I searched for the biaxial strain in the (0001) plane at which the calculated density of GeSn (R3m) equals 5.325 g/cm³ within 0.010 g/cm³. All runs used MACE-MPA-0 in MACE. I could run the calculations only at the following settings: 0, +1, +2 and +3 %.

The starting point was 0 %, where the value came out as 5.395 g/cm³. The last result was too high, and because stretching a crystal usually lowers its density, the following run used +2 %. It returned 5.260 g/cm³.

From a straight line through the previous two runs, I estimated about +1.0 %. The nearest setting available was +1 %, where the value came out as 5.327 g/cm³. This is within the tolerance, so the search ended there after three runs.